### A worked example: setting the mean nearest-neighbour distance of Fe4Ni5Pt (P2/m) through the biaxial strain in the (100) plane

We wish to determine the biaxial strain in the (100) plane that brings the mean nearest-neighbour distance of Fe4Ni5Pt (P2/m) to 2.39 Å, to within 0.01 Å. The calculations are made in VASP with PBEsol. Only the settings -4.5, -3, -1.5 and 0 % are available for the calculations.

A first calculation is made at -1.5 %. The result is 2.44 Å. The current value is too high. From physics we expect the following: stretching a crystal usually moves its atoms apart. Following this, we continue with -3 % and obtain 2.42 Å. A linear estimate from the last two runs places the target near -5.2 %. The closest setting we can use is -4.5 %, and there the result is 2.39 Å. Since this value is close enough to the target of 2.39 Å, the search is complete. It took three runs.